# Searching over the strain along [100] under uniaxial stress to reach a target density for Zr2HfNb2C2N3 (Imm2)

The task was to find the strain along [100] under uniaxial stress that brought the density of Zr2HfNb2C2N3 (Imm2) to 8.83 g/cm³, within 0.01 g/cm³. Each run was a PBEsol calculation done in VASP 6.6.1. We restricted ourselves to 0, +0.8, +1.6 and +2.4 %, because no calculations could be carried out at any other setting.

Our first run was at 0 %. It gave 8.87 g/cm³.

We were too high at this stage. Since stretching a crystal usually lowers its density, we moved to +0.8 %, on the side that should correct this. That run gave 8.83 g/cm³.

The value lay within the tolerance, and the search was complete after two runs.